We search for the biaxial strain in the (0001) plane that sets the maximum zone-centre phonon frequency without LO shift of NbN (NiAs type) to 640.7 cm⁻¹ within 0.6 cm⁻¹. Each run uses PET-OMat-S in UPET. Calculations are available only at -1, -0.5, 0, +0.5 and +1 %.

The initial setting is 0 %. It yields 643.0 cm⁻¹.
The first value is too high. To learn which way to move, we run at +0.5 %. This gives 640.5 cm⁻¹.
This agrees with the target within the tolerance, and the search ends.